# Candidates among crystals that contain platinum for a set effective electron mass

Which of 11 crystals that contain platinum has an effective electron mass of 0.889 mₑ, within 0.006 mₑ? The effective electron mass is calculated for one candidate at a time with r2SCAN+D3(BJ) in GPAW 26.7.0.

Each candidate's minimum direct gap is already available from earlier calculations, as shown here.

```
candidate          minimum direct gap (eV)
PtSnSe2S2 (P2/m)                       1.4
PtSnS4 (P3m1)                          1.7
ZrPtSn2Se8 (P2/m)                      0.6
PtSnS4 (P2/m)                          1.6
HfPtS4 (P3m1)                          1.7
HfPt3Se5S3 (Pm)                        0.9
PtSn2S6 (C2/m)                         1.7
HfPtS4 (P2/m)                          1.2
Zr2PtSnS8 (C2/m)                       1.2
PtO2 (CdI2 type)                       2.3
ZrPtS4 (P2/m)                          1.1
```

The choice follows a trend from earlier results for crystals that contain platinum: where the minimum direct gap is larger, the effective electron mass is mostly larger as well.

HfPt3Se5S3 is calculated first and gives 0.495 mₑ. The value is too low. Moving to a larger minimum direct gap, we take PtO2, whose minimum direct gap is 2.3 eV, and obtain 0.887 mₑ. This is the crystal the search was looking for. It took two runs.